**Crystals of space group R3m that contain sulfur screened for a target band gap**

There are 11 crystals of space group R3m that contain sulfur to choose from. We look for one with a band gap of 0.968 eV, within 0.050 eV. The band gap is calculated with LDA in CP2K, one candidate at a time. The mean atomic mass is already known for each candidate. The table lists it.

| candidate | mean atomic mass (u) |
|---|---|
| In2TeSeS | 93.7 |
| Al4TeSe2S | 53.2 |
| Zn5Se4S | 67.5 |
| MoS2 | 53.4 |
| InS | 73.4 |
| HgPbSeS | 129.7 |
| Ga4TeSe2S | 74.6 |
| CdHgS2 | 94.3 |
| Mg2SeS | 39.9 |
| In4TeSe2S | 97.1 |
| Sc3InSe3S3 | 58.3 |

We know something about crystals of space group R3m that contain sulfur from earlier results. When their mean atomic mass rises, their band gap mostly falls. So a candidate with a higher mean atomic mass likely has a smaller band gap.

1. The first candidate is HgPbSeS. Its band gap comes out as 0.000 eV.
2. The last result is too low. We therefore try CdHgS2, whose mean atomic mass of 94.3 u is lower. This gives 0.000 eV.
3. The result is below the target. The next candidate should have a lower mean atomic mass. We take Sc3InSe3S3, whose mean atomic mass is 58.3 u. It gives 0.981 eV.

This is the crystal we were looking for. The search stops here.